# Determination of the biaxial strain in the (0001) plane at which Ca5As3H (P6_3/mcm) attains a specified in-plane stress

A value of the biaxial strain in the (0001) plane is sought for which Ca5As3H (P6_3/mcm) has an in-plane stress of 2.5 GPa, within 0.3 GPa. The in-plane stress is calculated with PBEsol using GPAW. The available settings are restricted to -2, -1, +1 and +2 %.

Starting at −2 %, the calculation yields −3.1 GPa.

Because more stretching needs more tensile stress, a value that is too low indicates on which side the search should continue. Accordingly, −1 % is tried next, and −1.5 GPa is obtained.

The change was in the right direction but too small. A run further on, at +2 %, gives 2.7 GPa.

The tolerance is met, and no further runs are needed. In all, three runs were made.

From interpolation between the runs, about +1.86 % is estimated for exactly 2.5 GPa.